### Finding the biaxial strain in the (001) plane that gives Rh (fcc) a chosen Fermi velocity

Problem: find the biaxial strain in the (001) plane for which the calculated Fermi velocity of Rh (fcc) lies within 0.02 ×10⁵ m/s of 6.14 ×10⁵ m/s. Method: PBEsol+SOC, in GPAW. The crystal structures used here had been relaxed beforehand with PBEsol. Only the following settings are available for runs: -1.6, -0.8, 0, +0.8 and +1.6 %.

At -0.8 %, the starting point, the result is 6.09 ×10⁵ m/s.

The value is below the target. With only one run we do not yet know the direction, so we try +0.8 % and obtain 5.94 ×10⁵ m/s.

From a straight line through the last two points we estimate -1.33 %. The closest setting available is -1.6 %, giving 6.15 ×10⁵ m/s.

We have reached the target of 6.14 ×10⁵ m/s within the tolerance, which ends the search.